The aim is to find the strain along [001] under uniaxial stress for which TiMo (Cmmm) has a volume per atom of 15.794 Å³, to within 0.009 Å³. Calculations with r2SCAN, carried out in VASP, serve this purpose. The set of permitted settings comprises -1.5, 0, +1.5 and +3 % and nothing beyond these.

The search begins at +1.5 %, where the result is 15.918 Å³. The result so far is too high. The relation that stretching a crystal usually gives it more volume determines the side on which the search continues, and the calculation at -1.5 % yields 15.797 Å³. This value lies within the tolerance, and the search concludes.